Starting from 12 crystals that contain tantalum, candidates were calculated one by one with rev-vdW-DF2 in CP2K to find one with a density of states near the Fermi level of 0.49 states/eV per atom, within 0.02 states/eV per atom.

The table below lists the mean nearest-neighbour distance of the candidates, taken from earlier calculations.

| candidate | structure | mean nearest-neighbour distance (Å) |
|---|---|---|
| TaS2 | P6_3/mmc | 2.4758 |
| TaMoSe3S | P3m1 | 2.5371 |
| ZrTaNb2N4 | P-6m2 | 2.2099 |
| Ta3Nb | Fm-3m | 2.8599 |
| TaS2 | R-3m | 2.4687 |
| Ta3SiGe4 | P-43m | 2.4800 |
| Ta2SnS6 | C2/m | 2.5173 |
| ZrHfTa2Si4 | Pmm2 | 2.7246 |
| HfTa3Si2Ge2 | Pm | 2.5614 |
| HfTaNbC3 | P3m1 | 2.2404 |
| TiTaCN | R3m | 2.1580 |
| Hf3TaN4 | P4/mmm | 2.2237 |

Among crystals that contain tantalum, a larger mean nearest-neighbour distance mostly went with a higher density of states near the Fermi level in earlier results, and the search made use of this.

The first calculation, for TiTaCN, gave a density of states near the Fermi level of 0.33 states/eV per atom.

Since the value was too low, HfTaNbC3 was calculated next, as its mean nearest-neighbour distance of 2.2404 Å was larger. The result was 0.27 states/eV per atom.

The result for HfTaNbC3 moved away from the target, against the rule of thumb, so the mean nearest-neighbour distance was not all that mattered. The search continued. Being too low, this pointed to a crystal with a larger mean nearest-neighbour distance. The choice was TaS2 (R-3m), with 2.4687 Å, and it gave 0.49 states/eV per atom.

This crystal met the target of 0.49 states/eV per atom and was therefore the one sought.